Screening crystals of space group I-4 for a target band gap

Which of the 10 crystals of space group I-4 has a band gap of 2.82 eV, to within 0.08 eV? The band gap is calculated for one candidate at a time with r2SCAN0 in VASP. These calculations start from structures that had already been relaxed with r2SCAN.

Each candidate's mean atomic mass has already been determined and is shown in the following table.

```
candidate,mean atomic mass (u)
GaIn4Sb5,113.78
GaIn4As5,90.36
Cu2ZnSnSe4,78.38
GaIn4N5,59.90
GaIn4P5,68.39
CaMgNi4O8,30.51
Ga2CuAgSe4,78.34
MgHgPb2As4,117.37
MgHgGePbAs4,100.55
Cd2SiSnAs4,83.91
```

Among crystals of space group I-4, a higher mean atomic mass has mostly gone with a smaller band gap in earlier results. The search uses this to decide which candidate to try.

1. The calculation for GaIn4As5, the first candidate, yields a band gap of 1.36 eV.
2. The result lies below the target. We therefore move to a lower mean atomic mass and try CaMgNi4O8 (30.51 u), which gives 2.83 eV.

That matches the target within the tolerance, and the search stops.